### Finding the biaxial strain in the (001) plane that gives SiGeS4 (I-4) a chosen band gap

The aim is a band gap of 2.371 eV for SiGeS4 (I-4), within 0.007 eV, and the setting to vary is the biaxial strain in the (001) plane. Each run is a PBEsol calculation in VASP. For this question I work with the settings -1, 0, +1 and +2 % only, because those are the ones at which a run can be done.

The first run, at 0 %, gives 2.276 eV. The value is too low. With only one run I cannot yet tell in which direction to move, so I make a second run at -1 %, which gives 2.224 eV.

The linear estimate from the last two runs is about +1.8 %. The nearest setting I can use is +2 %, and there I obtain 2.373 eV. The result lies within the tolerance of the target, so I am done after three runs.